The pressure is sought at which the mean nearest-neighbour distance of MnSe (NiAs type) reaches 2.4674 Å, within 0.0100 Å. This is answered by calculations with PBEsol in Quantum ESPRESSO 7.5. Runs are possible only at 0, 4, 8 and 16 GPa.

The search is started at 16 GPa. The result is 2.3779 Å.
4 GPa is chosen next. The reason is that the current value is too low and pressure usually brings the atoms closer together. The run at 4 GPa gives 2.5293 Å.
By a linear estimate, about 8.9 GPa is needed. This is rounded to 8 GPa. There, 2.4734 Å is obtained.
The tolerance is met, so no further runs are needed.